The question addressed here is at which biaxial strain in its plane the electron affinity of PbSe (single layer) comes to 3.279 eV, allowing a deviation of 0.010 eV. Calculations with HSE06@PBE, run in GPAW, are used to answer it. The calculations start from crystal structures that had previously been relaxed with PBEsol. The settings available for runs are 0, +1.2, +2.4 and +4.8 %, and each run uses exactly one of them.

A first calculation at 0 % returns 3.010 eV. The search began at one end of the settings, where the result turned out too low. Only one direction was left open after that, and the following run, at +1.2 %, gave 3.086 eV. A straight line through the last two runs reaches the target at about +4.2 %. The nearest available setting is +4.8 %, and the run there gives 3.284 eV. This meets the target of 3.279 eV within the tolerance, and the search stopped after three runs in total.